Sought is the pressure at which TaCuAg2Te4 (P-42m) has a lattice parameter c of 5.983 Å, within 0.020 Å. Calculations with rev-vdW-DF2 in CP2K 2026.2 are used. Results can be obtained at 0, 1.5, 3 and 6 GPa and at no intermediate or additional settings.

The first run, at 1.5 GPa, gives 5.949 Å. It is known that pressure usually shortens the lattice parameters. With the current value too low, 0 GPa was therefore chosen next, and 6.047 Å was obtained. The search ends without a match. The results for 0 GPa and 1.5 GPa, which are adjacent settings, bracket 5.983 Å, yet both fall outside the tolerance. 1.5 GPa comes closest, at 5.949 Å. Linear interpolation places the target at roughly 1.0 GPa.